## The biaxial strain in the plane normal to [001] at which Ta (bcc) reaches the wanted pressure

The pressure of Ta (bcc) should come to -2.2 GPa, within 0.2 GPa. I searched for the biaxial strain in the plane normal to [001] that does this, using r2SCAN in the unnamed plane-wave code. We can only run it at +0.5, +1, +1.5, +2.5 and +3 %.

I began with a run at +1 %. It came out at -1.5 GPa. So far the value is too high. Since stretching a crystal lowers the pressure in it, the next setting should be +2.5 %. It gives -3.4 GPa. A straight line through the two latest results hits the target near +1.55 %. The nearest setting is +1.5 %, and there the result was -2.2 GPa. This lies within the tolerance of the target. The search took three runs.